## Setting the volume per atom of NbMoSeS3 (P3m1) by varying the pressure

Calculations with PBE+D3(BJ) in GPAW are used to find the pressure at which NbMoSeS3 (P3m1) has a volume per atom of 17.28 Å³, to within 0.07 Å³. No settings other than 0, 1.5, 3, 4.5 and 6 GPa were considered in the runs.

Starting at 0 GPa, a value of 18.47 Å³ is obtained. The result is too high, and pressure lowers the volume per atom. The next setting is therefore 1.5 GPa, for which 17.98 Å³ is obtained. A straight line through the last two runs reaches the target at about 3.6 GPa. The nearest available setting, 3 GPa, gives 17.60 Å³. Linear estimation from the last two results gives about 4.3 GPa. At 4.5 GPa, the nearest setting available, 17.27 Å³ is obtained. The target of 17.28 Å³ is met within the tolerance, and the search is stopped.